# The biaxial strain in the (001) plane that gives Cd4TeSeS2 (Cm) a chosen volume per atom

For Cd4TeSeS2 (Cm), the volume per atom depends on biaxial strain in the (001) plane. The aim is a value of 28.116 Å³, within 0.040 Å³. The calculations are done with r2SCAN in VASP. The settings at which a calculation may be performed are restricted to -3, -2, -1 and 0 %.

The first run is at 0 %. It gives 28.579 Å³.

So far the result was too high. It is known that stretching a crystal usually gives it more volume. That pointed to -2 % as the next setting. The run gave 28.090 Å³.

This meets the target. The setting is -2 %, and the value is 28.090 Å³.

Between the runs, the value 28.116 Å³ is reached at roughly -1.89 %. This comes from interpolation.